Finding the biaxial strain in the (100) plane that gives Cu2ZnSnS4 (I-42m) a set volume per atom

We calculate the volume per atom of Cu2ZnSnS4 (I-42m) with PBE in Quantum ESPRESSO 7.5 at several values of the biaxial strain in the (100) plane until it equals 20.76 Å³ within 0.02 Å³. The calculations can be run at 0, +0.8, +1.6 and +2.4 % and at no other setting.

The run at 0 % comes out at 20.47 Å³. So far the value is too low, and stretching a crystal usually gives it more volume. This points to +0.8 %, giving 20.55 Å³. A linear estimate puts the target at about +2.90 %, so +2.4 % is next and gives 20.81 Å³. Since the target falls between +0.8 % and +2.4 %, the run at +1.6 % follows and gives 20.70 Å³. No setting meets the tolerance. +1.6 % and +2.4 % are neighbours whose results bracket 20.76 Å³, and the closer one is +2.4 % (20.81 Å³). Linear interpolation puts the target near +2.04 %.